A target density of states near the Fermi level among films that contain titanium

The task is to find which of 13 films that contain titanium has a density of states near the Fermi level of 1.207 states/eV per atom, within 0.040 states/eV per atom. The density of states near the Fermi level is calculated with RPBE in SIESTA 5.4.2, one candidate at a time. Earlier calculations give the mean nearest-neighbour distance of every candidate. These values are collected in the following table.

\begin{tabular}{lrrr}
\hline
candidate & crystal structure & film & mean nearest-neighbour distance (Å) \\
\hline
TiRe(010) & – & 9 Å, Ti at the surface & 2.650 \\
Ti2O3(0001) & R-3c & 4.6 Å & 1.895 \\
ZrTiC2(001) & – & 9 Å, Ti at the surface & 2.193 \\
TiMo2N3(101) & – & 8 Å, Ti at the surface & 1.970 \\
Ti3Al(10-10) & – & 10 Å, Al at the surface & 2.822 \\
TiAlRe2(010) & – & 9 Å, Al at the surface & 2.637 \\
Ti3Ta(10-10) & – & 10 Å, Ta at the surface & 2.782 \\
Ti2N(001) & rutile & 6.1 Å & 1.998 \\
TiNbRe2(010) & – & 9 Å, Nb at the surface & 2.658 \\
TiNiSi2(001) & Pmmn & 14.5 Å & 2.401 \\
Ti7C2N5(100) & C2/m & 9.4 Å & 2.044 \\
HfTiRe2(010) & – & 9 Å, Hf at the surface & 2.664 \\
TiMoN2(11-20) & P-6m2 & 3.5 Å & 1.990 \\
\hline
\end{tabular}

In earlier results for films that contain titanium, the crystals whose mean nearest-neighbour distance is larger mostly have a density of states near the Fermi level that is higher. This trend guides the choice.

We begin with TiMo2N3(101) and obtain 0.560 states/eV per atom.

This is too low, so the next candidate should have a larger mean nearest-neighbour distance: TiRe(010), with a mean nearest-neighbour distance of 2.650 Å. It gives 1.227 states/eV per atom.

This crystal is therefore the one we were looking for.